# On the thickness of a film with (010) faces needed for a given surface energy in TiAl2 (Pmmn)

The question here is the thickness of a film with (010) faces at which TiAl2 (Pmmn) attains a surface energy of 1.55 J/m², within 0.01 J/m², and it is answered by calculations with PET-MAD-S 1.6 in UPET. Runs could be performed at 3.7, 5.6, 7.5 and 9.4 Å and at no other settings.

A first calculation at 9.4 Å gives 1.66 J/m². With the first run placed at the extreme end of the range and its result too high, the search could only move in one direction. 5.6 Å was therefore tried next, giving 1.61 J/m². Going further in the same direction, a run at 3.7 Å gives 1.55 J/m². Since this is within the tolerance of the target value, the search was complete after three runs.